**Searching among crystals of space group P-4m2 for a given minimum direct gap**

Which of 13 crystals of space group P-4m2 has a minimum direct gap of 1.28 eV, to within 0.10 eV? We calculate the minimum direct gap with LDA in CP2K 2026.2, one candidate at a time. Below is the mean nearest-neighbour distance of each candidate, taken from earlier calculations.

```
candidate  mean nearest-neighbour distance (Å)
Si14GeSn                                2.3506
Ca2SO                                   2.6034
ScInN2                                  2.0938
Cd2TeS                                  2.6042
HgZnTe2                                 2.6674
Al2GaInP4                               2.3723
Al2GaInN4                               1.9261
ScGaN2                                  1.9929
AlBN2                                   1.6783
ScAlN2                                  1.9495
Si3Sn                                   2.4096
MgZnTe2                                 2.6629
Y2AlInN4                                2.0994
```

Among crystals of space group P-4m2, a larger mean nearest-neighbour distance has mostly gone together with a smaller minimum direct gap in earlier results, and this guides our choice.

The search opens with ScInN2. Its minimum direct gap is 2.05 eV.

The value lies above the target. Moving to a larger mean nearest-neighbour distance, we calculate Si14GeSn, whose mean nearest-neighbour distance is 2.3506 Å, and get 0.30 eV.

Joining the last two results by a straight line, we expect the target at a mean nearest-neighbour distance near 2.2068 Å. The closest remaining candidate is Y2AlInN4 (2.0994 Å), which gives 0.97 eV.

The search stops here without finding the crystal. The rule we followed, together with what we have computed, points to a mean nearest-neighbour distance between 2.0938 Å and 2.0994 Å, but no candidate left to try has a value there. Of the crystals examined, Y2AlInN4 came nearest, with 0.97 eV.